This search aimed to find the biaxial strain in the (001) plane that brings the in-plane stress of Ti2TaNi2PdGe3 (Amm2) to 2.1 GPa, within 0.4 GPa. All runs used SevenNet-l3i5 in SevenNet. Calculations could be set up at -1.5, -0.75, +0.75 and +1.5 % and at no other settings.

A first run was made at −0.75 % and gave −1.9 GPa. Because more stretching needs more tensile stress and the last result was too low, the next setting followed directly: +0.75 %. Its run gave 1.8 GPa. With that, the target was met and the search was closed.